Selecting from crystals that contain oxygen a crystal with a required elastic constant C11

Out of 11 crystals that contain oxygen, I looked for one with an elastic constant C11 of 220.84 GPa, within 10.00 GPa. Each candidate was calculated in turn using AM05 in SIESTA 5.4.2.

For each of the candidates, the formation energy is known from previous calculations. These values are given below.

| candidate | structure | formation energy (eV/atom) |
|---|---|---|
| Sc2SeO2 | I4/mmm | -3.00 |
| CsLiWO4 | F-43m | -2.35 |
| AgAu3O2 | R-3m | 0.11 |
| Ba2ZrSnO6 | P4/mmm | -2.85 |
| RbIO4 | F-43m | -0.40 |
| SrO | rock salt | -2.87 |
| CsLiMoO4 | F-43m | -2.29 |
| TiSnO3 | P4mm | -2.33 |
| Ba2ZrHfO6 | P4/mmm | -3.47 |
| Ga2CdO4 | I-4 | -1.57 |
| CaO | rock salt | -3.07 |

The choice of candidates was guided by earlier results for crystals that contain oxygen, in which a higher formation energy is mostly accompanied by a lower elastic constant C11. I began with CsLiWO4, which gives 41.73 GPa. As this is too low, a crystal with a lower formation energy was needed, and Ba2ZrHfO6, at -3.47 eV/atom, gives 320.16 GPa. The last two results give a linear estimate of about -3.07 eV/atom for the formation energy. Among those left, CaO comes nearest at -3.07 eV/atom, and its result is 222.03 GPa. This is close enough to 220.84 GPa to meet the tolerance, so this crystal is the one that was wanted.